Here the aim is to find, among 10 crystals of space group P4/mmm that contain nitrogen, one with a maximum zone-centre phonon frequency without LO shift of 434.2 cm⁻¹, within 10.0 cm⁻¹. The calculations use LDA in VASP and cover one candidate at a time. Earlier calculations give the mean nearest-neighbour distance for every candidate. They are listed below.

```
candidate  mean nearest-neighbour distance (Å)
Al5GaN6                                 2.0043
ScAlN2                                  2.1312
TaMoN2                                  2.1562
YInN2                                   2.3660
LaLuN2                                  2.4841
Li5GaTeN2                               2.0666
ScInN2                                  2.2583
ZrTiCN                                  2.1903
ScGaN2                                  2.1631
TaNbN2                                  2.1756
```

For crystals of space group P4/mmm that contain nitrogen, a larger mean nearest-neighbour distance mostly goes with a lower maximum zone-centre phonon frequency without LO shift. The search uses this as a guide. The first candidate is TaNbN2. Its maximum zone-centre phonon frequency without LO shift comes out as 501.9 cm⁻¹. The result is too high. The next candidate is ScInN2, with a larger mean nearest-neighbour distance of 2.2583 Å. It gives 520.5 cm⁻¹. The result for ScInN2 goes the wrong way. The mean nearest-neighbour distance is therefore not the only factor. The search continues. We're above the target, so we pick YInN2, whose mean nearest-neighbour distance of 2.3660 Å is larger. That gives 476.3 cm⁻¹. A linear estimate from the last two results places the target near a mean nearest-neighbour distance of 2.4686 Å. The closest remaining candidate is LaLuN2 (2.4841 Å). It gives 431.7 cm⁻¹. That matches the target. No further crystal needs to be checked.